This section determines the thickness of a film with (10-10) faces that gives CdPbS2 (R-3m) an electron affinity of 3.63 eV, within 0.03 eV, from SCAN calculations in VASP 6.6.1. The geometries stem from an earlier relaxation at the PBEsol level. The available settings are limited to 3.5, 4.6, 5.8 and 6.9 Å.

Our starting point is 4.6 Å, with a result of 3.83 eV. This is too high, and a single run does not show which way to go, so we add a run at 5.8 Å. It gives 3.85 eV. Reversing direction, we calculate at 3.5 Å and find 3.65 eV. This lies within the tolerance of the target, and the search ends here.